### Protocol: setting the uniaxial stress of TiTaAl2 (C2/m) through the strain along [010] under uniaxial stress

At which strain along [010] under uniaxial stress does the uniaxial stress of TiTaAl2 (C2/m) reach 1.21 GPa, within 0.20 GPa? This is answered by calculations with r2SCAN in the unnamed code. We can perform runs at -1.5, -0.75, +0.75 and +1.5 %, but at no other settings.

Starting at -0.75 %, the result is -0.74 GPa. The value so far is too low. Since more stretching needs more tensile stress, the next run moves to +0.75 %, which gives 0.73 GPa. A straight line through the last two runs reaches the target at about +1.24 %. The nearest available setting is +1.5 %, which gives 1.53 GPa. No available setting meets the target. The neighbouring settings +0.75 % and +1.5 % give results on either side of 1.21 GPa, yet both fall outside the tolerance. Of the two, +1.5 % comes closest at 1.53 GPa, and linear interpolation places the target at about +1.20 %.